AlGa3P2N2 (P3m1): in-plane stress against biaxial strain in the (11-20) plane

Problem: find the biaxial strain in the (11-20) plane at which the in-plane stress of AlGa3P2N2 (P3m1) reaches -4.50 GPa within 0.40 GPa. The in-plane stress is calculated with PET-OMat-S in UPET. Runs can be performed at -2, -1, +1 and +2 %, and at no other setting.

A first calculation at -1 % returns -2.27 GPa. It is known that more stretching needs more tensile stress. With the present value too high, the next run uses -2 % and gives -4.47 GPa. The result lies within the tolerance, so the search ends here.